### Search over strain along [010] under uniaxial stress for a target volume per atom in Ni3B (Pnma)

Calculations with PBEsol in VASP serve to locate the strain along [010] under uniaxial stress at which Ni3B (Pnma) reaches a volume per atom of 9.165 Å³, within 0.006 Å³. The available settings were limited to -2.4, -1.2, 0, +1.2 and +2.4 %.

At 0 %, the first run yields 9.098 Å³. With the value too low, the choice of the next setting follows from the fact that stretching a crystal usually gives it more volume. It is +2.4 %, with a result of 9.164 Å³. This is within the tolerance, and the search ends after two runs.